Our question concerns BeSe (zinc blende): what strain along [111] under uniaxial stress brings its lattice thermal conductivity at 300 K to 118.76 W/(m K), give or take 0.30 W/(m K)? To find out, we run PET-OMAD-S+D3(BJ) calculations in UPET 0.3.1. You are limited to the settings -1.5, -0.75, 0, +0.75 and +1.5 %, and no runs can be made at values in between.

At 0 %, where we start, the calculation gives 120.13 W/(m K). The value lies above the target. Since one run does not show the direction, we try +0.75 % next, which gives 118.78 W/(m K). Since the value now falls within the tolerance, no further runs are needed, and the search finishes after two runs.